Finding the biaxial strain in the (0001) plane that sets the density of Cr2AlC (P6_3/mmc)

At which biaxial strain in the (0001) plane does the density of Cr2AlC (P6_3/mmc) reach 5.51 g/cm³, within 0.01 g/cm³? Calculations with LAK in VASP 6.6.1 answer this. We can run the calculation at -2.25, -1.5, -0.75 and 0 % only.

The first run is at 0 %. It gives 5.33 g/cm³. The result is too low. Recall that stretching a crystal usually lowers its density. We therefore try −0.75 % and get 5.38 g/cm³. From the last two runs, a straight line puts the target at about −2.70 %. The nearest setting is −2.25 %. There we get 5.50 g/cm³. That is close enough. The search took three runs.